# Selecting, from crystals of three elements, a crystal of given band gap

This section searches 8 crystals of three elements for one whose band gap equals 1.1 eV, allowing a deviation of 0.1 eV. Each candidate is calculated separately in GPAW with r2SCAN. Values of the mean atomic mass, available beforehand for every candidate, are collected in the table below.

```
candidate        mean atomic mass (u)
TaNbS5 (Pmm2)                      62
TeSeO4 (Ima2)                      45
AlPtMo6 (P-4m2)                   100
SnCO4 (R-3m)                       32
Al7InN8 (Cmmm)                     26
HfNb2N3 (P2/m)                     68
VW3Si8 (P2/m)                      69
Cs3CuGe4 (Pmmn)                    94
```

As earlier results for crystals of three elements show, those with a higher mean atomic mass mostly have a smaller band gap, and this relationship informs the order in which candidates are examined.

As the first candidate, SnCO4 is calculated, yielding a band gap of 2.4 eV. The result is above the target, which points to a crystal with a higher mean atomic mass. For TeSeO4, with a mean atomic mass of 45 u, the value obtained is 3.3 eV. The result for TeSeO4 moved away from the target, contrary to the rule of thumb, which shows that the mean atomic mass is not the only factor. To lower the result, a candidate with a higher mean atomic mass is selected, namely VW3Si8 (69 u). It yields 0.0 eV. Drawing a straight line through the two most recent results, the target corresponds to a mean atomic mass of roughly 61 u. Among the candidates left, TaNbS5, with 62 u, lies closest, and its calculation gives 1.1 eV. With this result, the crystal sought has been found, the target of 1.1 eV having been met after four runs.